For ZrTi3Si4Ge4 (C2), we search for the strain along [001] under uniaxial stress that gives a volume per atom of 15.294 Å³ within 0.009 Å³. The runs use PBEsol in Quantum ESPRESSO. Calculations are available only at -1, -0.5, 0, +0.5 and +1 %.

A first run at 0 % yields 15.243 Å³. The current result is too low. It is known that stretching a crystal usually gives it more volume. The search therefore moves to +1 %, which gives 15.338 Å³.

Drawing a straight line through the last two results points to about +0.54 %. At the nearest setting, +0.5 %, the result is 15.290 Å³. This is within the tolerance of the target, so the search stops.

A full list of the runs, in order, is given below.

```json
[
  {"strain (%)": 0, "volume per atom (Å³)": 15.243},
  {"strain (%)": 1, "volume per atom (Å³)": 15.338},
  {"strain (%)": 0.5, "volume per atom (Å³)": 15.290}
]
```